The goal is a volume per atom of 12.978 Å³ for WO3 (P2_1/c), give or take 0.010 Å³. The question is what share of W replaced by Mo gets there. We use PBEsol calculations in SIESTA to find out. Runs were possible at a fixed set of settings only. These were 0, 50, 75 and 100 %.

A first calculation at 0 % gives 13.195 Å³. The search began at an extreme setting. The result came out too high. Only settings on one side can bring it down, so 75 % is next. The new value is 13.011 Å³. A straight line through the last two runs hits the target at about 88 %. The nearest available setting is 100 %. It gives 12.973 Å³. This is close enough to the target of 12.978 Å³. The search stops after three runs.